The question is at which biaxial strain in the (001) plane the band gap of CrAgS2 (C2/m) reaches 0.293 eV, within 0.004 eV. Calculations with PBEsol in VASP answer it. Runs are available only at -2.4, -1.2, 0, +1.2 and +2.4 %.

At 0 %, the first run gives 0.339 eV.

The value is above the target. The direction is not yet known. A second run at +2.4 % gives 0.294 eV.

This is within the tolerance of the target, so the search stops.